**Density among crystals of two elements**

Among 16 crystals of two elements, one is sought whose density equals 16.2 g/cm³, to within 0.4 g/cm³. Candidates are calculated one after another with PBE, using the unnamed code.

For all candidates, the mean atomic mass is available beforehand and appears in the table that follows.

| candidate | structure | mean atomic mass (u) |
|---|---|---|
| Si3As | Fm-3m | 39.8 |
| Sn3Se | Cu3Au type | 108.8 |
| NaI | rock salt | 74.9 |
| BeSe2 | P4/nmm | 55.7 |
| ZnAu | P2_13 | 131.2 |
| Ti5C | F-43m | 41.9 |
| BaTe | zinc blende | 132.5 |
| Hf5C3 | P6/mmm | 116.1 |
| Si4N | P-6m2 | 25.3 |
| CaS2 | Cmmm | 34.7 |
| Na2F3 | P-3m1 | 20.6 |
| Zn2N | P4/mmm | 48.3 |
| HfW | P4/mmm | 181.2 |
| OsSe4 | P6/mmm | 101.2 |
| CuRh2 | fluorite | 89.8 |
| ZrC | P-3m1 | 51.6 |

For crystals of two elements, the mean atomic mass and the density have been found to rise together in most cases, which informs the selection of the next candidate.

The initial candidate, CaS2, gives a value of 2.5 g/cm³. Because this value is below the target, the next calculation concerns HfW, whose mean atomic mass is higher, at 181.2 u. It returns 16.0 g/cm³. This crystal thus satisfies the condition of the search, which ends here.